I ran PBE in VASP 6.6.1 to find the biaxial strain in the (100) plane at which Ta3NbN4O4 (Cm) reaches a mean nearest-neighbour distance of 1.9394 Å. The tolerance was 0.0008 Å. The settings available to me are -3, -2, -1 and 0 %, and nothing in between.

At 0 %, the first result is 1.9543 Å. Right now the value is too high. Since stretching a crystal usually moves its atoms apart, I moved to -1 %. The value there is 1.9494 Å.

The linear estimate from the last two runs is about -3.0 %. I used -3 %, the closest setting, and got 1.9389 Å. That is within the tolerance, so the search stops here.